### Finding the biaxial strain in the (111) plane at which SrCoO3 (cubic perovskite) reaches a given volume per atom

Consider SrCoO3 (cubic perovskite). Calculations with PBEsol in GPAW 26.7.0 are used to find the biaxial strain in the (111) plane at which its volume per atom equals 10.989 Å³, to within 0.030 Å³. Only the settings -2, -1, 0, +1 and +2 % are open to calculation, so the search proceeds over this list alone.

A first calculation at 0 % yields 10.826 Å³.

At this stage the value is too low. It is known that stretching a crystal usually gives it more volume, and so the setting +1 % should bring the value closer to the target. The run gives 10.971 Å³.

This is within the tolerance of the target, so the search ends here.